The task was to find, by calculation with CHGNet 0.3.0+D3(BJ) in the chgnet package, the biaxial strain in the (0001) plane at which Mg3Te2Se (P3m1) has a mean nearest-neighbour distance of 2.6600 Å within 0.0004 Å. Keep in mind that we can run it at -1, -0.5, 0, +0.5 and +1 %, and at no other setting.

At 0 %, the first calculation gave 2.6589 Å. The value so far is too low. Since stretching a crystal usually moves its atoms apart, the next setting belongs on the side that corrects this, so I tried +0.5 %, which gives 2.6600 Å. That meets the target within the tolerance, so there was no need to go further. In all, the search used two runs.